This page tracks a search for the share of S replaced by Te that brings the volume per atom of HfS2 (CdI2 type) to 22.683 Å³ within 0.400 Å³, with each run done in the unnamed code at the rVV10 level. The settings open to us are 0, 25, 62.5, 87.5 and 100 %, and no runs are possible in between.

The first run, at 87.5 %, gives 30.634 Å³. Because the result is too high and the trend is not yet known, a second calculation follows at 25 %, with 25.372 Å³. The last step went the right way but not far enough, so the next run goes further, to 0 %. It gives 22.715 Å³. This lies within the tolerance of the target, so the search ends here, after three runs.